# Tuning the mean nearest-neighbour distance of TiTaSnS6 (P3m1) by biaxial strain in the (0001) plane

Aim of this experiment: find the biaxial strain in the (0001) plane that brings the mean nearest-neighbour distance of TiTaSnS6 (P3m1) to 2.4994 Å (tolerance 0.0010 Å). Method: PBE+D3(BJ), as implemented in GPAW 26.7.0. Each run must use one of the settings -1, 0, +1 and +2 %. Other settings are not available.

We start at 0 % and obtain 2.4836 Å. Known from physics: stretching a crystal usually moves its atoms apart. With the current value too low, the search moves to +1 % and obtains 2.4914 Å.

From a linear estimate through the two most recent runs, the target should lie at about +2.0 %. The next run is at +2 %, the nearest available setting, and gives 2.4994 Å. That is close enough to the target, and no further run is needed.